### A target electron affinity among films that contain arsenic

The aim is to find, among 11 films that contain arsenic, a crystal whose electron affinity is 4.42 eV within 0.03 eV. We calculate one candidate after another, using PBE+D3 in CP2K. The calculations start from structures that had already been relaxed with PBEsol.

The following table summarises what earlier calculations tell us about the band gap of each candidate.

<table>
<tr><th>candidate</th><th>crystal structure</th><th>film</th><th>band gap (eV)</th></tr>
<tr><td>GaIn4As2P3(11-20)</td><td>R3m</td><td>8.3 Å</td><td>1.2</td></tr>
<tr><td>Al5As2P3(100)</td><td>Imm2</td><td>5.9 Å</td><td>0.3</td></tr>
<tr><td>GaIn2As3(100)</td><td>Imm2</td><td>4.2 Å</td><td>1.5</td></tr>
<tr><td>Al5As4P(11-20)</td><td>R3m</td><td>8.0 Å</td><td>1.2</td></tr>
<tr><td>Cd2Ge2As3N(110)</td><td>–</td><td>8 Å, N at the surface</td><td>0.6</td></tr>
<tr><td>AlGaAsN(11-20)</td><td>R3m</td><td>7.1 Å</td><td>0.5</td></tr>
<tr><td>Ga3In2As5(100)</td><td>C2</td><td>18.5 Å</td><td>0.9</td></tr>
<tr><td>InAs(110)</td><td>zinc blende</td><td>19.4 Å</td><td>0.4</td></tr>
<tr><td>CdGeAs2(110)</td><td>–</td><td>8 Å, As at the surface</td><td>0.6</td></tr>
<tr><td>CdAs(010)</td><td>Pbca</td><td>11.7 Å</td><td>0.5</td></tr>
<tr><td>Al2AsP(11-20)</td><td>R3m</td><td>7.9 Å</td><td>1.3</td></tr>
</table>

Among films that contain arsenic, a larger band gap has mostly gone together with a smaller electron affinity in earlier results. This helps us decide which candidate to try.

Starting with CdGeAs2(110), we get 4.20 eV. The value is too low. InAs(110) has a smaller band gap, namely 0.4 eV, so it comes next, giving 4.42 eV. So this is the crystal in question, and no further candidates need to be checked.